Here we ask which of 15 crystals that contain calcium comes within 0.10 eV/atom of a formation energy of −2.60 eV/atom. Calculations with PBEsol in VASP are run for one candidate after another.

The table below gives the mean nearest-neighbour distance for each candidate, taken from earlier calculations.

| candidate | structure | mean nearest-neighbour distance (Å) |
|---|---|---|
| Ca2AsBr | R-3m | 2.945 |
| Ca5As3H | P6_3/mcm | 2.812 |
| CaGe4S5 | I4/mmm | 2.627 |
| CaTi2ZnO6 | P4/mmm | 2.062 |
| Ca2SiO4 | P6_3mc | 1.774 |
| CaZnF4 | Cmmm | 2.066 |
| Ba2Sr2CaO5 | Cm | 2.489 |
| CaTiO3 | Pnma | 2.027 |
| CaGeH2O4 | I-42d | 1.433 |
| Ca2MgHgI2N2 | Cmm2 | 2.342 |
| Ca3La3Sn2 | Pmmm | 3.473 |
| Ca3Hg3As2P | P-62m | 2.890 |
| Ca3ZnO4 | Pm-3m | 2.334 |
| CaIn2Sn | P4/mmm | 3.249 |
| Ca4Li2CdHg | R-3m | 3.251 |

For crystals that contain calcium, earlier results point to a simple trend: the mean nearest-neighbour distance and the formation energy tend to rise together, so a larger mean nearest-neighbour distance mostly means a higher formation energy. That trend guides our choice.

The first candidate is Ca2SiO4, and its formation energy comes out at −2.94 eV/atom. The value lies below the target, so we turn to CaTiO3, whose mean nearest-neighbour distance of 2.027 Å is larger. It comes out at −3.28 eV/atom. Here the rule of thumb did not hold, since CaTiO3 moved the result away from the target. The mean nearest-neighbour distance is only part of the picture, and the search continues. We are too low, which points to a crystal with a larger mean nearest-neighbour distance. With 2.342 Å, Ca2MgHgI2N2 fits, and it gives −0.73 eV/atom. From a straight line through the previous two results, the target should sit at a mean nearest-neighbour distance near 2.111 Å. The best match left is CaZnF4, whose mean nearest-neighbour distance is 2.066 Å, and it gives −3.08 eV/atom. We are too low, which points to a crystal with a larger mean nearest-neighbour distance. With 2.334 Å, Ca3ZnO4 fits, and it gives −2.58 eV/atom. That makes this crystal the one we wanted, and the search is done.